# Screening crystals of space group Fmm2 for a crystal with a given density

Target: a density of 4.308 g/cm³, with a tolerance of 0.400 g/cm³. Candidates: 12 crystals of space group Fmm2. Each is calculated in turn with SevenNet-l3i5 in SevenNet 0.13.0.

For each candidate, the mean atomic mass is known in advance:

```
candidate       mean atomic mass (u)
HfSi3O8                           33
TiSi3O8                           22
Si3Ge4Sn                          62
Li2ZnGeSe2S2                      47
Li2Ag2Sn2Sb3As                    91
NbWMo                            124
Au12Pb3Sb                        194
ZrSi3O8                           25
TaMo3As4                          96
FeCu2SnS4                         54
Al3CoCu2                          44
Ti2TaNbAl8Ni4                     51
```

For crystals of space group Fmm2, earlier results show that the density is mostly higher where the mean atomic mass is higher. We let this guide the search.

For Li2ZnGeSe2S2, the first crystal calculated, the density is 3.525 g/cm³. That's too low, so next is a crystal with a higher mean atomic mass: FeCu2SnS4, at 54 u. It gives 4.455 g/cm³. The value is within the tolerance, so the search ends with this crystal after two runs.